Here, PBEsol calculations in VASP locate the biaxial strain in the (001) plane that gives Ti3MoSi4 (Pm) a density of 5.318 g/cm³ to within 0.010 g/cm³. Runs are possible at -4.5, -3, -1.5 and 0 % only.

The search begins at −1.5 %, which yields 5.190 g/cm³. The current value is too low. It is known that stretching a crystal usually lowers its density. This points the search to −4.5 %, and the run there gives 5.318 g/cm³. The value falls within the tolerance of the target, which ends the search.